One candidate at a time, r2SCAN calculations in the unnamed plane-wave code give the maximum atomic spin moment of 12 crystals of space group Immm that contain oxygen, until one reaches 2.36 μB within 0.10 μB. Known from earlier work, the volume per atom of each candidate is shown below.

| candidate | volume per atom (Å³) |
|---|---|
| Ti3VO8 | 10.2 |
| NbVIr2O8 | 10.8 |
| HfVSn2O8 | 11.7 |
| Li2CuO2 | 9.7 |
| BaSrFe6O8 | 14.8 |
| Ti2NbVO8 | 10.7 |
| Mg2NiO3 | 9.2 |
| Sr2MnO3 | 14.7 |
| Ir3WO8 | 10.9 |
| Sr2FeO3 | 15.0 |
| BaY2NiO5 | 13.6 |
| Ti3WO8 | 10.7 |

The choice of candidate follows a pattern seen earlier for crystals of space group Immm that contain oxygen. Where the volume per atom is larger, the maximum atomic spin moment is mostly larger as well.

1. For Sr2FeO3, calculated first, the result is 3.48 μB.
2. This is too high, so a crystal with a smaller volume per atom is next: BaY2NiO5, with 13.6 Å³. It gives 1.63 μB.
3. A straight line through the last two results puts the target at a volume per atom of about 14.2 Å³. Of the remaining candidates, Sr2MnO3 comes nearest, with 14.7 Å³, and it gives 3.17 μB.

No crystal meeting the condition was found in three runs. Taken together with the guiding rule, the results narrow the wanted volume per atom to the interval between 13.6 Å³ and 14.7 Å³. The untried candidates all lie outside it, so the search ends. The closest value obtained was 1.63 μB, for BaY2NiO5.